For ZrHf (WC type), which pressure gives a maximum zone-centre phonon frequency without LO shift of 131.6 cm⁻¹? A result within 0.9 cm⁻¹ counts. We find out with PBE in Quantum ESPRESSO 7.5. Keep the available settings in mind. They are 0, 1.5, 3 and 4.5 GPa, and nothing in between.

We start at 0 GPa. The result is 125.6 cm⁻¹.

Since the first setting was at the end of the list and gave a value that is too low, the remaining settings all lie on one side. We take 1.5 GPa. The result is 132.1 cm⁻¹.

The search ends here, after two runs, since this result meets the target within the tolerance.

To hit exactly 131.6 cm⁻¹, interpolation between the runs suggests about 1.38 GPa.